### Searching crystals that contain nickel for a target transverse speed of sound

Among 15 crystals that contain nickel, we look for one whose transverse speed of sound equals 3.01 km/s to within 0.06 km/s. The transverse speed of sound is calculated with r2SCAN in the unnamed plane-wave code, one candidate after another.

Each candidate's volume per atom is already available from earlier calculations, and the table below sets these values out.

| candidate | volume per atom (Å³) |
|---|---|
| HfTiNi2O6 (R3) | 10.60 |
| Mg2Ni3N (R-3m) | 11.47 |
| KNiF3 (cubic perovskite) | 12.88 |
| TiAlNi2 (Heusler) | 12.49 |
| Ni7Cu (Fm-3m) | 10.61 |
| Ni2Rh7 (P-31m) | 13.21 |
| NiAgIr2 (P4/mmm) | 14.02 |
| Al2Ni3Pt3 (Fmmm) | 13.01 |
| Nb2VNi (Ama2) | 15.05 |
| Cd3Ni (Cu3Au type) | 17.54 |
| CaCoNiSn2 (I-4m2) | 20.42 |
| Ni3Pt (Cu3Au type) | 11.89 |
| FeCoNi4Pt3 (Cm) | 12.50 |
| NiW3 (Cu3Au type) | 14.57 |
| Ti6AlNi (Pm-3) | 15.70 |

Since earlier results for crystals that contain nickel mostly pair a larger volume per atom with a lower transverse speed of sound, we can use the volume per atom to steer the search among these candidates. Our first choice is HfTiNi2O6, for which we obtain 3.44 km/s. As the last result is too high, we pick FeCoNi4Pt3, whose volume per atom of 12.50 Å³ is larger, and find 2.59 km/s. The straight line through the two most recent results reaches the target at a volume per atom of about 11.56 Å³. Choosing the nearest remaining crystal, Mg2Ni3N with 11.47 Å³, we find 3.05 km/s. This crystal thus meets the target of 3.01 km/s within the tolerance, and the search is complete after three runs.